At which thickness of a film with (110) faces does the electron affinity of MgSiN2 (I-42d) come to 2.588 eV, within 0.020 eV? We find out with HSE06@PBE in GPAW 26.7.0. Before these calculations we relax all structures with PBE. Our data set gives results at 4.9, 6.5, 8.2 and 9.8 Å only.

The first run, at 8.2 Å, gives 2.480 eV. Too low. To find the direction we need a second point. At 6.5 Å the result is 2.579 eV. This lies within the tolerance of the target, so the search ends.